This entry records a search among 13 crystals that contain oxygen for one with a longitudinal speed of sound of 8.170 km/s, to within 0.100 km/s. Candidates are calculated one after another using rigid-ion Morse in LAMMPS. The following table gives the known mean atomic mass of each candidate.

```
candidate	structure	mean atomic mass (u)
Al2O3	R-3	20
ZrCoO3	R-3	40
Ba3Ti2SnO9	P4/mmm	51
Ba2TiSnO6	Fm-3m	54
Ba2SrSn3O9	Cmmm	57
Mg2SiGeO6	C2/m	25
Al2O3	C2/m	20
LiTiCrO4	Imma	24
Mg2Sc3AlO8	R-3m	24
CaMgFe4O8	R3m	30
MgTiGeO5	Amm2	28
Mg2ZrTi3O10	Cm	28
TiSiO4	Pmc2_1	23
```

The choice is guided by a trend seen in earlier results for crystals that contain oxygen: where the mean atomic mass is higher, the longitudinal speed of sound is mostly lower.

Starting with Mg2Sc3AlO8, the result was 8.696 km/s.

As the value is too high, the search moved to a higher mean atomic mass, choosing CaMgFe4O8 (30 u). The calculation gave 7.510 km/s.

Too low. Following the rule of thumb, Mg2SiGeO6 was chosen next for its lower mean atomic mass of 25 u, and it gave 8.153 km/s.

The result matches the target of 8.170 km/s, so this is the crystal that was looked for. The search took three runs.